## Reaching a chosen density in Na2CaSnO4 (C2/m) by adjusting biaxial strain in the (010) plane

At which biaxial strain in the (010) plane does the density of Na2CaSnO4 (C2/m) reach 4.483 g/cm³, within 0.010 g/cm³? To answer this, calculations with PET-OMAD-S in UPET 0.3.1 are run at several settings. The calculations, however, can only be carried out at -1.6, -0.8, 0, +0.8 and +1.6 %, and at no other settings.

Starting at 0 %, we obtain 4.375 g/cm³. The result up to this point is too low. It is known that stretching a crystal usually lowers its density, so the setting has to be shifted accordingly, and with -1.6 % the calculation gives 4.488 g/cm³. The target is met at -1.6 %, where the result is 4.488 g/cm³. This took two runs.